How the entropy at 298 K of HfB2 (P6/mmm) depends on share of Hf replaced by V: status of the search

The aim of this search is the share of Hf replaced by V that brings the entropy at 298 K of HfB2 (P6/mmm) to 13.65 J/(K·mol of atoms) within 0.20 J/(K·mol of atoms). All runs use PBEsol in VASP. For this question I am limited to the settings 0, 33.3, 66.7 and 100 %, and I cannot place runs between them.

At 66.7 % I get 12.21 J/(K·mol of atoms). This is too low. One run does not tell me which direction to go, so I made a second run at 0 %, which gives 13.78 J/(K·mol of atoms). With that, the target of 13.65 J/(K·mol of atoms) is met within the tolerance, after two runs in total.